We determine, with LDA calculations in VASP, the share of Hg replaced by Cd that brings the mean nearest-neighbour distance of HgSe (zinc blende) to 2.6085 Å within 0.0010 Å. The available settings are limited to 0, 25, 50, 75 and 100 %.

The search begins at 25 %, with a result of 2.6211 Å. The value is above the target. Since a single run gives no direction, a second run follows at 0 %, with 2.6354 Å. The last two runs, joined by a straight line, point to about 47 %. At 50 %, the nearest available setting, the result is 2.6166 Å. From a linear estimate through the last two points, the target lies at about 72 %. The run at the nearest available setting, 75 %, gives 2.6124 Å. A linear estimate from the last two runs places the target near 98 %. The closest setting that can be run is 100 %, and it gives 2.6088 Å. With this result inside the tolerance, the search is complete after five runs.